The aim is to determine the biaxial strain in the (100) plane for which TiFePbBiO6 (Imm2) attains a volume per atom of 13.056 Å³, within a tolerance of 0.010 Å³. The calculations are carried out in VASP 6.6.1 with PBEsol. Calculations are available only at the following settings: -1.5, -1, -0.5 and 0 %.

Starting at 0 %, the value obtained is 13.147 Å³.

So far the result is too high. It is known that stretching a crystal usually gives it more volume. The search therefore moves to -0.5 %, which yields 13.050 Å³. The deviation from the target is within the tolerance, and the search stops here.